For GaInO3 (Cm), I look for the biaxial strain in the (010) plane that brings the density to 6.492 g/cm³, with a tolerance of 0.010 g/cm³. Each run is a PBEsol calculation in the unnamed code. The settings at which I am able to carry out runs are -2.4, -1.6, -0.8 and 0 %.

A run at 0 % comes first, and it yields 6.420 g/cm³. My result is too low at this point. Since stretching a crystal usually lowers its density, the next setting should be -1.6 %. It gives 6.559 g/cm³. From the last two runs, a straight line suggests about -0.83 %. I take -0.8 %, the nearest available setting, which gives 6.489 g/cm³. With this I have reached 6.492 g/cm³ within the tolerance, after three runs in all.